H11C19 (P2_1/c): lattice parameter b against pressure

Goal: the pressure where H11C19 (P2_1/c)'s lattice parameter b comes to 5.7616 Å, within 0.0070 Å. Calculations are done with rVV10 in VASP 6.6.1. We can run the calculation at 0, 0.5, 1 and 2 GPa only.

First run: 2 GPa. Result: 5.6800 Å. At this point the value is too low. The next setting follows from a known fact: pressure usually shortens the lattice parameters. So we take 0.5 GPa. This gives 5.7654 Å.

The value lies within the tolerance, so we stop. Between the runs, the value would be exactly 5.7616 Å at about 0.567 GPa.